Finding the biaxial strain in the (111) plane that gives Ca3SbN (Pm-3m) its wanted band gap

The aim is to find the biaxial strain in the (111) plane at which Ca3SbN (Pm-3m) attains a band gap of 0.351 eV, to within 0.009 eV. Calculations with PBE in FLEUR MaX-R8.1 provide the answer. The crystal structures rest on a relaxation with PBEsol, carried out before the present calculations. Runs are available at -3, -2, -1 and 0 % and at no other settings.

The first run, at -2 %, gives 0.276 eV. We need a second point to find the direction, as the result is too low. At -1 %, the calculation yields 0.323 eV.

Drawing a straight line through the two latest results puts the target near -0.4 %. At 0 %, the closest setting on offer, the result is 0.368 eV. No available setting meets the target. The target of 0.351 eV lies between the results for -1 % and 0 %, which are neighbours, and 0 % comes closest with 0.368 eV. Linear interpolation between them places the target near -0.4 %.

The runs discussed above appear in order in the following table.

| strain (%) | band gap (eV) |
|---|---|
| -2 | 0.276 |
| -1 | 0.323 |
| 0 | 0.368 |